We want the pressure at which ScGe2SbTe5 (P3m1) has a volume per atom of 26.8 Å³, within 0.1 Å³. To find it, runs are made with LDA in CP2K. Calculations can be run only at the following settings: 0, 2, 4 and 6 GPa.

A first calculation at 0 GPa yields 27.8 Å³. The value so far is too high. Since pressure lowers the volume per atom, the next setting to try is 4 GPa, which gives 26.0 Å³. Drawing a straight line through the last two results, we expect the target at about 2.2 GPa. The nearest setting we can use is 2 GPa. It gives 26.8 Å³. Since this is close enough to 26.8 Å³, the search ends at this point.